Find the pressure that brings the lattice parameter a of Sb (Pm-3m) to 3.138 Å within 0.001 Å. Calculations use LAK in VASP 6.6.1. Calculations can only be run at the following settings: 0, 0.5, 1 and 1.5 GPa.

Run 1 at 1.5 GPa: 3.129 Å. The current result is too low. Given that pressure usually shortens the lattice parameters, 1 GPa is the sensible next choice, and it yields 3.138 Å. That is close enough to the target, so we stop here.